Tuning the density of HfTe2 (CdI2 type) through the biaxial strain in the (0001) plane

The aim is to find the biaxial strain in the (0001) plane at which HfTe2 (CdI2 type) has a density of 8.313 g/cm³, to within 0.020 g/cm³. The runs use r2SCAN+D3(BJ) in GPAW. Calculations can be done at -3.6, -2.4, -1.2 and 0 % and at no other setting.

The first run, at 0 %, gives 7.857 g/cm³. The value so far is too low. Since stretching a crystal usually lowers its density, the next setting to try is -2.4 %. It gives 8.152 g/cm³.

A straight line through the last two runs reaches the target at about -3.7 %. The nearest available setting is -3.6 %, which gives 8.308 g/cm³. That matches 8.313 g/cm³ within the tolerance, so no more runs are needed.